At which strain along [100] under uniaxial stress does the density of Ba2TiSnO6 (P4/mmm) reach 6.64 g/cm³, to within 0.01 g/cm³? Calculations with PBEsol in VASP 6.6.1 are used to find out. Only the settings 0, +1, +2 and +3 % are available for calculation.

A first calculation at +2 % yields 6.59 g/cm³. The current value is too low. It is known that stretching a crystal usually lowers its density, so the appropriate next step is +1 %, for which the value is 6.63 g/cm³. The result falls within the tolerance, so no further runs are needed. In all, two runs were made.